Selecting among point defects in crystals that contain carbon by maximum gap near the Fermi level

Target: a maximum gap near the Fermi level of 0.320 eV, within 0.040 eV. Candidates: 12 point defects in crystals that contain carbon. Method: PBE in CP2K, one crystal per run. From earlier calculations, the distance to the site's neighbours of each candidate is already known:

| candidate | crystal structure | defect | mean distance to neighbours (Å) |
|---|---|---|---|
| SiSnC2 | I-42d | Ga-doped, cell of 32 atoms | 2.1138 |
| TiSi5C6 | P3m1 | 20% P | 1.8691 |
| ZrSiC2 | P6_3mc | Ga-doped, cell of 32 atoms | 2.1125 |
| C | – | 1.85% Si, sheet | 1.7649 |
| TiSiC2 | P3m1 | V-doped, cell of 36 atoms | 1.9335 |
| GeC | zinc blende | As-doped, cell of 32 atoms | 2.3373 |
| Ti2Si3C5 | R3m | 16.7% In | 2.2247 |
| Si4SnC5 | Cm | B-doped, cell of 30 atoms | 1.9499 |
| Si5SnC6 | P3m1 | 5.56% N | 1.9494 |
| Si8Ge3C5 | P-4 | B-doped, cell of 32 atoms | 2.0827 |
| SnC | zinc blende | 6.25% N | 2.2515 |
| Cs4PdPtC4 | P-3m1 | 8.33% Ba | 3.7721 |

In earlier results for point defects in crystals that contain carbon, candidates with a larger distance to the site's neighbours mostly showed a larger maximum gap near the Fermi level. That trend guides the selection here. The first candidate is Cs4PdPtC4 with 8.33% Ba, and its maximum gap near the Fermi level comes out at 1.334 eV. To bring the value down toward the target, we try a smaller distance to the site's neighbours. SnC with 6.25% N, at 2.2515 Å, gives 0.753 eV. Too high. We move to a crystal with a smaller distance to the site's neighbours, namely C with 1.85% Si (1.7649 Å), which gives 0.313 eV. This crystal meets the target of 0.320 eV within the tolerance, so it is the one we were looking for, found after three runs.